### Looking through films that contain germanium for a given work function

Out of 10 films that contain germanium, we look for one with a work function of 4.350 eV, within 0.030 eV, and compute the work function one candidate at a time with r2SCAN in the unnamed code. Earlier calculations already give the mean nearest-neighbour distance of each candidate, so we list them here.

| candidate | crystal structure | film | mean nearest-neighbour distance (Å) |
|---|---|---|---|
| TaGe2(0001) | P6_222 | 13.5 Å | 2.596 |
| LuNi2Ge2(100) | I4/mmm | 8.1 Å | 2.417 |
| VGe2(11-20) | P6_222 | 8.7 Å | 2.527 |
| HfCo4Ge6(100) | I-42m | 9.2 Å | 2.331 |
| NiRuGe2(001) | P2_1 | 14.2 Å | 2.388 |
| Sc5GeTe4(100) | I4/m | 4.6 Å | 2.767 |
| NiPdSiGe(010) | Pmn2_1 | 17.2 Å | 2.362 |
| CoIrSiGe(100) | P2_1 | 9.2 Å | 2.306 |
| LaCo2Ge2(100) | I4/mmm | 4.0 Å | 2.391 |
| WGe2(100) | I4/mmm | 5.0 Å | 2.539 |

If we look at earlier results for films that contain germanium, a larger mean nearest-neighbour distance mostly comes with a smaller work function. We choose the next candidate with that in mind. First up is Sc5GeTe4(100). It comes out at 3.531 eV. That lands too low. We choose VGe2(11-20), which has a smaller mean nearest-neighbour distance of 2.527 Å, and get 4.347 eV. That is the one we want, so we stop the search after two runs.